Using Quantum ESPRESSO with PBEsol, we search for the pressure at which the basal-plane product of resistivity and mean free path of RhO2 (rutile) equals 10.441 ×10⁻¹⁶ Ω m² within 0.009 ×10⁻¹⁶ Ω m². Calculations are possible at 0, 1.5, 3 and 6 GPa, but not at any setting in between.

A first run at 0 GPa yields 10.607 ×10⁻¹⁶ Ω m². At the extreme setting the value is too high. With no setting further out to try, the search has to continue on the opposite side, and 1.5 GPa is the next candidate. Its result is 10.549 ×10⁻¹⁶ Ω m². A straight line through the last two runs reaches the target at about 4.3 GPa. The nearest available setting is 3 GPa, which gives 10.542 ×10⁻¹⁶ Ω m². That moved the value the right way, though not far enough. Going further, to 6 GPa, gives 10.435 ×10⁻¹⁶ Ω m². As this falls within the tolerance, we stop the search, having made four runs in total.